The volume per atom of TaWN2 (P-6m2) is to be brought to 9.91 Å³, with a tolerance of 0.04 Å³, by varying the biaxial strain in the (0001) plane. All values are obtained from LDA calculations in Quantum ESPRESSO. Only a limited set of settings is available for the calculations, namely -3.6, -2.4, -1.2 and 0 %.

A first run is made at 0 %, and a value of 10.16 Å³ is obtained. The next setting is fixed by the observation that stretching a crystal usually gives it more volume. As the present value is too high, the run is made at −2.4 %. It gives 9.81 Å³. The linear estimate from the last two runs is about −1.7 %. Since −1.2 % is the nearest available setting, it is chosen, and it gives 9.99 Å³. Between −2.4 % and −1.2 %, which are neighbours among the available settings, the result passes through 9.91 Å³. Neither value is within the tolerance, however. The setting −1.2 % comes closest, giving 9.99 Å³. If a straight line is drawn between the two results, the target is met at about −1.7 %.